## Using share of V replaced by Cr to adjust the lattice parameter a of V (bcc)

For V (bcc), the lattice parameter a depends on the share of V replaced by Cr. We look for the setting that gives 2.89 Å, within 0.01 Å, using vdW-DF3-opt2 in Quantum ESPRESSO 7.5. The choice is restricted. Runs are possible at 0, 25, 50, 75 and 100 %, and not at values in between.

A first calculation at 25 % gives 2.93 Å. That is too high. One run does not show which way to go, so a second run follows at 0 %. It gives 2.97 Å. From the last two points, a straight line predicts the target at roughly 50 %. At 50 %, the nearest available setting, we get 2.89 Å. This is within the tolerance of the target, so the search ends after three runs.